Which of 10 crystals of space group I-4m2 has a maximum zone-centre phonon frequency without LO shift of 542.18 cm⁻¹, within 20.00 cm⁻¹? The maximum zone-centre phonon frequency without LO shift is calculated for one candidate at a time with PBEsol in VASP. For each candidate, the mean nearest-neighbour distance from earlier calculations is given in the table below.

```
candidate  mean nearest-neighbour distance (Å)
Mg2ZnTe3                                  2.72
Al3P2N                                    2.16
Al3Sb2As                                  2.58
B3Sb2As                                   2.18
SiGeO4                                    1.80
Ge5Sn                                     2.50
Ga3Sb2As                                  2.57
Ge5C                                      2.26
Ga2CuAsS2                                 2.32
Lu2ScInN4                                 2.29
```

For crystals of space group I-4m2, earlier results indicate that the maximum zone-centre phonon frequency without LO shift is mostly lower when the mean nearest-neighbour distance is larger. The search makes use of this.

A first calculation for Ge5Sn yields 264.21 cm⁻¹. Because this is too low, the search moves to Al3P2N, a crystal with a smaller mean nearest-neighbour distance of 2.16 Å. Its result is 529.72 cm⁻¹. This crystal matches the target of 542.18 cm⁻¹ within the tolerance and is the one that was looked for.